Which of 9 crystals that contain indium has a maximum zone-centre phonon frequency without LO shift of 348.5 cm⁻¹, within 20.0 cm⁻¹? The maximum zone-centre phonon frequency without LO shift is calculated for one candidate at a time with PBEsol in the unnamed code.

For each candidate, the bulk modulus is already known from earlier calculations:

```
candidate,structure,bulk modulus (GPa)
InAs,zinc blende,55.63
Ca3InO,Pm-3m,53.05
GaIn2AsP2,Cm,67.36
AlInIr6,P4/mmm,290.68
Ba3InO,Pm-3m,36.36
ScIn3C3,P6_3/mmc,125.08
InPO4,I4_1/amd,147.94
GaIn6As7,R3,57.23
Sr3InO,Pm-3m,42.20
```

Among crystals that contain indium, a higher bulk modulus has mostly gone with a higher maximum zone-centre phonon frequency without LO shift in earlier results, and the search uses this as a guide.

For the first candidate, ScIn3C3, the result is 641.0 cm⁻¹. The result is above the target. The next candidate, Sr3InO, has a lower bulk modulus of 42.20 GPa and gives 220.3 cm⁻¹. On a straight line through the two latest results, the target corresponds to a bulk modulus near 67.46 GPa. Next is GaIn2AsP2, the closest of those left at 67.36 GPa. It gives 348.5 cm⁻¹. This crystal is the one that was looked for, so the search ends after three runs.